This search looks for the strain along [001] under uniaxial stress that brings the band gap of Ta2O5 (Cmmm) to 2.20 eV, with a tolerance of 0.01 eV, using BLYP calculations run in VASP. The crystal structures used here had been relaxed beforehand with PBE. The calculations are restricted to the following settings: 0, +1.5, +3 and +4.5 %.

At +3 %, the starting point, the result is 2.07 eV.

The value is below the target. Since one run alone does not indicate the direction, we try +4.5 %, which gives 2.00 eV.

From a straight line through the latest two values, the target falls at roughly +0.2 %. Running the nearest setting, 0 %, gives 2.20 eV.

This is within the tolerance of the target, so the search ends here.